### Determination of the biaxial strain in the (0001) plane at which Cs2TiGe3O9 (P6_3/m) attains a target volume per atom

It was to be determined at which biaxial strain in the (0001) plane the volume per atom of Cs2TiGe3O9 (P6_3/m) comes to 15.556 Å³ within 0.030 Å³. Calculations were performed with UPET at the PET-MAD-S 1.6 level. For this search, computations are limited to the settings -1.5, -0.75, 0, +0.75 and +1.5 %.

The starting point was 0 %, for which 15.706 Å³ was found. So far the result is too high. It is known that stretching a crystal usually gives it more volume. Accordingly, -1.5 % is chosen as the next setting, and 15.376 Å³ is obtained.

Drawing a straight line through the last two points yields about -0.68 % for the target. The next run was therefore performed at -0.75 %, giving 15.540 Å³. The tolerance is met, and the search is concluded with three runs in total.